## Setting the band gap of SiSe2 (Ibam) by share of Se replaced by S

We need the share of Se replaced by S that brings the band gap of SiSe2 (Ibam) to 2.7 eV, within 0.1 eV. Runs are made with PBE+D3(BJ) in VASP. We can run at 0, 25, 50, 75 and 100 % and at no other setting.

Run 1 at 0 % gives 1.5 eV. Too low on the first run, which used an end setting. The remaining settings all lie on one side. Next: 50 %. Result: 2.0 eV.

Still short of the target. We continue in the same direction to 75 % and get 2.3 eV. The step was too small. Going further, to 100 %, gives 2.6 eV. The result is close enough to 2.7 eV. The search ends here, after four runs.

Table of all runs, in the order performed:

```
share replaced (%)  band gap (eV)
0                             1.5
50                            2.0
75                            2.3
100                           2.6
```